## Searching point defects in crystals that contain sulfur for a target change in volume per atom

Which of 10 point defects in crystals that contain sulfur has a change in volume per atom of 1.9 %, within 0.1 %? We calculated the change in volume per atom with vdW-DF3-opt1 in Quantum ESPRESSO, one candidate at a time.

We list below the distance to the site's neighbours of each candidate. The values come from earlier calculations.

```
candidate	crystal structure	defect	mean distance to neighbours (Å)
WS2	P6_3/mmc	Si-doped, cell of 24 atoms	2.352
Zn2In2S5	R3m	Cd-doped, cell of 36 atoms	2.503
ZnCd6Se3S4	R3m	As-doped, cell of 42 atoms	2.578
HgS	zinc blende	Cl-doped, cell of 32 atoms	2.872
TiS2	I4_1/amd	Nb-doped, cell of 24 atoms	2.451
HfS2	CdI2 type	Sr-doped, cell of 27 atoms	2.818
NbS3	P-1	12.5% Zr	2.617
CuInS2	P-4m2	25% Zn	2.345
ZnHg3Se2S2	Pmm2	Br-doped, cell of 32 atoms	2.890
Bi2S2O	P4/nmm	12.5% P	2.594
```

For point defects in crystals that contain sulfur, earlier results show that the change in volume per atom is mostly larger where the distance to the site's neighbours is larger. The search made use of this.

The first candidate is Cd-doped Zn2In2S5. Its change in volume per atom is 1.3 %. To raise the result, we chose As-doped ZnCd6Se3S4, whose distance to the site's neighbours is larger (2.578 Å). This gives 0.5 %. With As-doped ZnCd6Se3S4, the value moved away from the target. The distance to the site's neighbours is therefore not all that matters, and we continued the search. To raise the result, we chose Sr-doped HfS2, whose distance to the site's neighbours is larger (2.818 Å). This gives 1.9 %. Its value matches 1.9 % within the tolerance, so this crystal is the one we looked for.